Which of the crystals of space group I-4 has the required mean nearest-neighbour distance

In this exercise, the mean nearest-neighbour distance of 8 crystals of space group I-4 is calculated candidate by candidate with BEEF-vdW in VASP 6.6.1, until one is found at 2.71 Å within 0.01 Å.

The table below gives the mean atomic mass of every candidate, which is known beforehand.

| candidate | mean atomic mass (u) |
|---|---|
| TiAlAgTe4 | 99.0 |
| MgCdSi2P4 | 39.6 |
| HfTiGe2O8 | 41.6 |
| MgCdPb2P4 | 84.4 |
| MgCdGe2P4 | 50.7 |
| ZrAlAgTe4 | 105.2 |
| MgBeGe2As4 | 59.8 |
| MgCdSn2P4 | 62.3 |

The choice is guided by a tendency seen in earlier results for crystals of space group I-4: a higher mean atomic mass mostly goes with a larger mean nearest-neighbour distance.

1. We begin with HfTiGe2O8, for which the calculation gives 1.84 Å.
2. The value lies below the target, which points to a crystal with a higher mean atomic mass. For ZrAlAgTe4, with 105.2 u, the result is 2.71 Å.

The value is within the tolerance of the target, and this crystal is the one sought.